Which biaxial strain in the (001) plane gives ZrSiO4 (I4_1/amd) the mean nearest-neighbour distance we want?

For ZrSiO4 (I4_1/amd), the aim is a mean nearest-neighbour distance of 1.690 Å, within 0.001 Å. The question is what biaxial strain in the (001) plane gets there, and rigid-ion Morse calculations in LAMMPS 22 Jul 2025 answer it. Runs are possible at -1, 0, +1 and +2 %, and at no other settings.

Starting at −1 %, the calculation gives 1.676 Å.

It is well established that stretching a crystal usually moves its atoms apart. Given that the current value is too low, +1 % is the natural next choice, and it yields 1.689 Å. That is within the tolerance, so the search ends after two runs.